Screening crystals of the CsCl type by Drude plasma energy

Goal: a Drude plasma energy of 5.756 eV, within 0.100 eV, among 12 crystals of the CsCl type. Candidates are calculated singly with PW91 in VASP. Previous calculations supply the volume per atom for all candidates. They are collected in the following table.

```
candidate,volume per atom (Å³)
GaNi,12.444
TiRu,14.631
TaNb,18.346
AlRu,13.587
AlNi,12.092
TaMo,16.909
RuSi,12.762
AlFe,11.859
TiFe,12.842
TaV,15.945
TaSi,15.754
MnAu,16.579
```

Earlier results for crystals of the CsCl type show that those with a larger volume per atom mostly have a higher Drude plasma energy. This guides the choice of the next candidate. The calculation for AlNi, the first candidate, gives 7.175 eV. Too high, so we move to a smaller volume per atom. For AlFe, with 11.859 Å³, the result is 5.711 eV. That meets the tolerance. The search ends here after two runs.